This page follows a search among 15 crystals that contain palladium for a density of states near the Fermi level of 0.792 states/eV per atom, within 0.040 states/eV per atom. Each candidate gets its own PBE calculation in VASP 6.6.1.

For each candidate, we already know the volume per atom from previous calculations. The table collects these values.

| candidate | volume per atom (Å³) |
|---|---|
| Ni2PdSi4Ge (Pm) | 15.07 |
| Co2PdPtGe2 (P-6m2) | 13.99 |
| Co2CuPd (P4mm) | 12.39 |
| Co3Ni2Pd (P-3m1) | 11.76 |
| CoPdGe (P-62m) | 13.75 |
| NiAu2Pd (P4/mmm) | 15.48 |
| Co2Ni2PdPt3 (Pmm2) | 13.42 |
| Ni2PdPt (P4mm) | 13.29 |
| CuPdSnBi (Pmm2) | 21.54 |
| PdSi (I-4m2) | 15.80 |
| Fe4Pd (R-3m) | 12.69 |
| LaPd2As2 (I4/mmm) | 19.91 |
| Co2PdSi6 (P-3m1) | 13.89 |
| Ni2PdPt (I4/mmm) | 13.30 |
| Co2Pd2Te2SeS (P3m1) | 17.84 |

Earlier results for crystals that contain palladium suggest a rule of thumb. If the volume per atom is larger, the density of states near the Fermi level is mostly lower, and this steers the search. Our first calculation, for Fe4Pd, yields 0.920 states/eV per atom. Since the value is too high, we try Co2Ni2PdPt3, which has a larger volume per atom (13.42 Å³). It gives 1.396 states/eV per atom. The result for Co2Ni2PdPt3 runs against the rule of thumb, so other factors besides the volume per atom play a part. Since the value is too high, we try Co2Pd2Te2SeS, which has a larger volume per atom (17.84 Å³). It gives 0.790 states/eV per atom. This crystal meets the target of 0.792 states/eV per atom, so the search ends after three runs.